### Finding the share of As replaced by Sb that gives AlGaInAs3 (Pm) a specified formation energy

The task is to find the share of As replaced by Sb at which the formation energy of AlGaInAs3 (Pm) reaches -0.042 eV/atom, within 0.008 eV/atom. This is answered by calculations with PET-OMat-S+D3(BJ) in UPET 0.3.1. Only the settings 0, 33.3, 66.7, 83.3 and 100 % are available for the runs.

At 33.3 %, the first calculation yields -0.172 eV/atom. The value is too low, and with only one run the direction is undetermined. The second run, at 83.3 %, gives -0.067 eV/atom.

Taking the last two runs and assuming a straight line, the target is expected near 95 %. The nearest possible setting is 100 %, and it gives -0.046 eV/atom. This lies within the tolerance of the target value, and no further runs are needed.